At which biaxial strain in the (001) plane does the mean nearest-neighbour distance of ZrSi2Ge3N8 (C2) reach 1.7779 Å, within 0.0020 Å? We answer this with PBEsol calculations in Quantum ESPRESSO. The available settings are -3, -1.5, 0, +1.5 and +3 %. Runs at any other setting are not possible.

At 0 %, the first run gives 1.7821 Å. From physics we know that stretching a crystal usually moves its atoms apart. The current value is too high, so we move to -1.5 %. The result is 1.7739 Å. So none of the available settings works. The results for the neighbours -1.5 % and 0 % enclose 1.7779 Å, yet both lie outside the tolerance. The nearer one is -1.5 %, with 1.7739 Å. A straight line through both results reaches 1.7779 Å near -0.8 %.